Target mean nearest-neighbour distance for ScNiBi (half-Heusler) and the biaxial strain in the (001) plane that gets there

The question is at what biaxial strain in the (001) plane the mean nearest-neighbour distance of ScNiBi (half-Heusler) reaches 2.6459 Å, to within 0.0020 Å. It is answered by calculations with PBEsol in VASP. We can run at -2.4, -1.6, -0.8 and 0 % and at no other settings.

We begin at 0 %, which gives 2.6702 Å. Current result too high. Physically, stretching a crystal usually moves its atoms apart. That points towards -1.6 %, which returns 2.6511 Å. A straight line through the last two runs reaches the target at about -2.04 %. The nearest setting available is -2.4 %, which gives 2.6421 Å. Search ends without a match. The target of 2.6459 Å falls between the results for -2.4 % and -1.6 %, adjacent settings, and both miss by more than the tolerance. Best available: -2.4 %, giving 2.6421 Å. Linear interpolation puts the target at roughly -2.06 %.